# Biaxial strain in the (001) plane needed to reach a target birefringence in SiS2 (I-42d)

Using PBE in VASP 6.6.1, we determine at which biaxial strain in the (001) plane the birefringence of SiS2 (I-42d) comes to 0.026, within 0.001. The data set covers the settings -0.8, 0, +0.8 and +1.6 % and no others.

At +1.6 %, the starting point, the result is 0.018. Run one used an extreme setting and fell short of the target. With only one direction left to try, +0.8 % came next and gave 0.027. The value is within the tolerance, which completes the search after two runs. An interpolation between the runs puts the exact value of 0.026 at about +0.889 %.